### Which of the crystals that contain lithium has the required volume per atom

Using PBEsol in SIESTA, we calculate the volume per atom of 10 crystals that contain lithium one by one until we find a value within 0.6 Å³ of 17.6 Å³. For each candidate the mean atomic mass is known in advance. The values are as follows.

| candidate | structure | mean atomic mass (u) |
|---|---|---|
| Li2SnS2O | P1 | 35 |
| LiAg5Ge2 | Pm | 86 |
| Na2LiRh3O6 | C2/m | 38 |
| NaLi4Ag3S4 | P-43m | 42 |
| Na3LiH4 | Pm-3m | 10 |
| CsLi2Sb | Heusler | 67 |
| Li2HCl | R-3m | 13 |
| LiTi2AlO6 | P4/mmm | 23 |
| LiInSe2 | R-3m | 70 |
| Li3La | P4/mmm | 40 |

Earlier results for crystals that contain lithium show that those with a higher mean atomic mass mostly have a larger volume per atom. We use this to guide the choice of the next candidate.

We start with Na3LiH4. It gives 12.5 Å³. Too low. We move to a crystal with a higher mean atomic mass, namely Li2SnS2O (35 u), which gives 18.0 Å³. This is close enough to the target, and the search among the candidates ends here after two runs.